Which of 13 crystals of space group Cmcm has a density of 5.75 g/cm³, to within 0.30 g/cm³? To answer this, the density is calculated with PBE in VASP 6.6.1 for one candidate at a time. For each candidate, the mean atomic mass is already available and is listed below.

\begin{tabular}{lr}
\hline
candidate & mean atomic mass (u) \\
\hline
SrMo & 91.8 \\
Pt & 195.1 \\
Zr & 91.2 \\
CsAg & 120.4 \\
BP & 20.9 \\
BiAs & 142.0 \\
Al6W & 49.4 \\
Al2H & 18.3 \\
DyBe & 85.8 \\
TaBiO4 & 75.7 \\
Mg2C & 20.2 \\
TbO & 87.5 \\
AgCl & 71.7 \\
\hline
\end{tabular}

The choice is guided by a trend in earlier results for crystals of space group Cmcm: those with a higher mean atomic mass mostly show a higher density. The search begins with Mg2C, whose density is calculated to be 2.27 g/cm³. The result lies below the target. A candidate with a higher mean atomic mass is therefore selected, namely Al6W, at 49.4 u, and its calculation yields 4.80 g/cm³. A linear estimate from the last two results suggests a mean atomic mass of roughly 60.4 u. Among the candidates left, AgCl (71.7 u) is nearest, and its calculation yields 5.57 g/cm³. Accordingly, this is the crystal that was looked for, and no further candidates need be examined.